Goal for Si5SnC6 (P3m1): find the strain along [0001] under uniaxial stress that gives a transverse strain of 0.334 %, to within 0.030 %. Runs are done in tblite at the GFN1-xTB level. Calculations are limited to -2, -1, +1 and +2 %.

The first setting tried is -1 %, which gives 0.161 %. A crystal that is stretched in one direction usually shrinks across it. With the value too low, that points to -2 % as the next setting. Result: 0.335 %. That is within the tolerance of the target, so the search stops here. By interpolation, the 0.334 % mark falls near -1.99 %.